# Locating the strain along [110] under uniaxial stress at which SiC (zinc blende) attains a target mean nearest-neighbour distance

Calculations with PET-OMat-S (UPET) are used to find the strain along [110] under uniaxial stress that brings the mean nearest-neighbour distance of SiC (zinc blende) to 1.8917 Å, within 0.0020 Å. Calculations are available only at the following settings: -2, -1, 0, +1 and +2 %.

The search starts at 0 %, giving 1.8950 Å. The current value is too high. Since stretching a crystal usually moves its atoms apart, the next run uses -2 % and gives 1.8790 Å. The target lies between the results at -2 % and 0 %. The intermediate setting -1 % gives 1.8869 Å. The search ends without a match. Adjacent settings -1 % and 0 % bracket the target of 1.8917 Å, yet both results fall outside the tolerance. The nearest result is 1.8950 Å, from 0 %, and a straight line between the two reaches the target near -0.4 %.